The aim was to find the biaxial strain in the (100) plane that brings the density of HfPtS4 (P2/m) to 6.572 g/cm³, within a tolerance of 0.020 g/cm³, on the basis of r2SCAN+D3(BJ) calculations carried out in VASP 6.6.1. Runs can be carried out only at -1.5, 0, +1.5 and +3 %, with no intermediate settings.

At -1.5 %, the initial run returns 6.903 g/cm³. So far the value is too high. It is known that stretching a crystal usually lowers its density, and the search therefore continues with +1.5 %, for which we obtain 6.670 g/cm³. A straight line through the last two runs reaches the target at about +2.8 %. The nearest available setting is +3 %, which gives 6.567 g/cm³. The result lies close enough to 6.572 g/cm³ to fall within the tolerance, and no further runs are needed.